For Sb2Te2Se (R-3m), the share of Sb replaced by Bi is to be found at which the density comes to 6.97 g/cm³ ± 0.07 g/cm³. Each setting is calculated with rev-vdW-DF2 in VASP 6.6.1. We can perform runs at 0, 25, 50, 75 and 100 %, but at no other settings.

At 75 %, the starting point, the calculation gives 7.27 g/cm³. The value is too high so far. To learn how it responds, the next run is at 100 %, giving 7.60 g/cm³. The last two runs, joined by a straight line, point to roughly 52 %. The closest setting that can be used is 50 %, and it yields 6.93 g/cm³. With this the target of 6.97 g/cm³ is met within the tolerance, and the search is complete.